Isotropic strain as a control on the pressure of MoSi2 (I4/mmm)

Calculations with PBE in the unnamed plane-wave code are used to determine the isotropic strain at which MoSi2 (I4/mmm) has a pressure of 18.3 GPa, to within 2.0 GPa. Calculations are available only at the following settings: -3, -2.5, -2, -1.5, -1, -0.5, +0.5, +1, +1.5, +2, +2.5 and +3 %.

The search opens with a run at +2.5 %, which gives −12.8 GPa. The current value is too low, and the physics offers a clear guide here: compressing the lattice raises the pressure. Following this, the search turns to +2 %, where the value is −10.6 GPa. From a linear estimate based on the last two runs, the target should lie near −4.57 %. A run at the nearest available setting, −3 %, gives 23.0 GPa. A linear estimate from the last two results places the target near −2.30 %. We therefore run at −2.5 %, the closest available setting, and obtain 18.4 GPa. With the result now inside the tolerance, the search ends. It required four runs in all.